Which of 13 crystals that contain oxygen has a maximum zone-centre phonon frequency without LO shift of 179.0 cm⁻¹, to within 30.0 cm⁻¹? We calculate the maximum zone-centre phonon frequency without LO shift with LAK in VASP, one candidate at a time.

The mean nearest-neighbour distance of each candidate is known from earlier calculations and is listed below.

| candidate | structure | mean nearest-neighbour distance (Å) |
|---|---|---|
| PbTiO3 | cubic perovskite | 2.15 |
| Rb2O | antifluorite | 2.94 |
| SnPbO3 | cubic perovskite | 2.22 |
| HfO2 | P4_2/nmc | 2.05 |
| BeTeO4 | I-4 | 1.66 |
| Ca2TiSnO6 | Fm-3m | 2.12 |
| TiSiO4 | F-43m | 1.65 |
| SrTiO3 | cubic perovskite | 2.13 |
| MgO | rock salt | 2.10 |
| LiNbO3 | cubic perovskite | 2.14 |
| SnSiO4 | F-43m | 1.66 |
| TiGeO3 | cubic perovskite | 2.11 |
| LuScO3 | P3m1 | 2.17 |

Among crystals that contain oxygen, a larger mean nearest-neighbour distance has mostly gone together with a lower maximum zone-centre phonon frequency without LO shift in earlier results, and this guides our choice.

1. The search opens with MgO. Its maximum zone-centre phonon frequency without LO shift is 400.3 cm⁻¹.
2. Since we are above the target, we choose a crystal with a larger mean nearest-neighbour distance. SnPbO3, at 2.22 Å, gives 662.4 cm⁻¹.
3. For SnPbO3, the result went the wrong way despite the rule of thumb. Clearly the mean nearest-neighbour distance does not decide everything, and the search goes on. Since we are above the target, we choose a crystal with a larger mean nearest-neighbour distance. Rb2O, at 2.94 Å, gives 185.6 cm⁻¹.

That is close enough to the target of 179.0 cm⁻¹, so this crystal is our answer.